**Determination of the share of Ga replaced by Al at which Ga4Sb3P (Amm2) attains a specified mean nearest-neighbour distance**

For Ga4Sb3P (Amm2), the share of Ga replaced by Al is to be found at which the mean nearest-neighbour distance equals 2.508 Å within 0.001 Å. Runs are made with PET-OMAD-S in UPET 0.3.1. No settings other than 0, 25, 50, 75 and 100 % are available for runs.

The search is begun at 0 %, where 2.506 Å is found. At the outermost setting used in the first run, the value came out too low, which leaves only the settings on one side. Of these, 25 % is taken next and gives 2.509 Å. The result agrees with the target, 2.508 Å, to within the tolerance. The search is therefore stopped.